## Dependence of the volume per atom of CdO (rock salt) on share of Cd replaced by Ba

The target is a volume per atom of 15.5 Å³ for CdO (rock salt), within 0.4 Å³. The corresponding share of Cd replaced by Ba is located by a sequence of PBEsol calculations in Quantum ESPRESSO 7.5. The available runs are restricted to 0, 25, 50, 75 and 100 %, and no intermediate settings can be computed.

A first calculation at 100 % gives 20.9 Å³. The search began at an extreme of the available settings. The value obtained there was too high, which leaves only settings on one side. Of these, 75 % is taken next and gives 19.2 Å³. From a linear estimate based on the last two runs, the target lies at about 21 %. The next run is therefore made at 25 %, the nearest available setting, and gives 15.2 Å³. The target, 15.5 Å³, is thus reached within the tolerance after three runs.